The thickness of a film with (001) faces at which SiO2 (P4_12_12) reaches a given minimum direct gap

The question here is what thickness of a film with (001) faces brings the minimum direct gap of SiO2 (P4_12_12) to 4.11 eV, within 0.01 eV. Runs with PW91 in GPAW are used to find it. All crystal structures in this set come from an earlier relaxation with PBE. Within this data set, results can only be looked up at 7.1, 8.8, 10.6 and 12.4 Å.

The search starts at 10.6 Å, where the result is 4.09 eV. Since the value is too low and the direction is not yet known, a second run is made at 7.1 Å. The result is 3.95 eV. Going in that direction made the result worse, so the run at 12.4 Å, on the other side, comes next and gives 4.11 eV. This is within the tolerance, and the search ends after three runs.